Finding the biaxial strain in the (001) plane that gives Al2Pt (I4/mmm) a chosen mean nearest-neighbour distance

At what biaxial strain in the (001) plane does the mean nearest-neighbour distance of Al2Pt (I4/mmm) reach 2.614 Å, within 0.002 Å? Calculations with PBE in VASP answer this. The available settings are -3, -2, -1 and 0 %. No others can be computed.

The first setting tried is 0 %. It yields 2.601 Å.

The value from the first run is too low. That run used an extreme setting, so every remaining setting lies on one side. We try -1 % next and get 2.611 Å.

The last step went the right way, but not far enough. We go further, to -3 %, and get 2.621 Å.

The linear estimate from the last two runs is about -1.6 %. We take -2 %, the nearest available, and obtain 2.619 Å.

No available setting works. The results for -2 % and -1 % straddle the target of 2.614 Å, yet neither is within the tolerance. We report -1 %, which gives 2.611 Å. A linear estimate places the target at about -1.4 %.

Here are all the runs, in the order they were done.

| strain (%) | mean nearest-neighbour distance (Å) |
|---|---|
| 0 | 2.601 |
| -1 | 2.611 |
| -3 | 2.621 |
| -2 | 2.619 |